## Matching a set maximum zone-centre phonon frequency without LO shift within crystals that contain gallium

This entry identifies which of 12 crystals that contain gallium has a maximum zone-centre phonon frequency without LO shift of 715.6 cm⁻¹, within 20.0 cm⁻¹. It calculates the maximum zone-centre phonon frequency without LO shift for one candidate at a time with r2SCAN in the unnamed code.

Earlier calculations provide the bulk modulus of every candidate. The table shows these values.

```
candidate	bulk modulus (GPa)
LuAlGa2O6 (R3)	200
Y2Sc3GaN6 (C2/m)	191
Al4GaCo5 (P4/mmm)	200
GaCd3C (Pm-3m)	67
Ti2AlGa (Pmmm)	125
AlGaTeO6 (P-42_1m)	221
Ga2Ru (Fddd)	179
GaAlP2 (P3m1)	89
GaAgTe2 (I-42d)	46
LaYGa2O6 (P4/mmm)	204
Al2GaSbAs2 (P3m1)	65
AlGaInAs3 (Cm)	68
```

In earlier results for crystals that contain gallium, the maximum zone-centre phonon frequency without LO shift is mostly higher when the bulk modulus is higher. The candidates are chosen with this in mind.

1. The first candidate is LaYGa2O6. Its maximum zone-centre phonon frequency without LO shift is 779.2 cm⁻¹.
2. The value is too high, so Ga2Ru, with a lower bulk modulus of 179 GPa, comes next and gives 292.5 cm⁻¹.
3. Since the value lies below the target, the search picks LuAlGa2O6, whose bulk modulus of 200 GPa is higher. It gives 705.5 cm⁻¹.

This crystal is the one the search looks for, so the search stops here.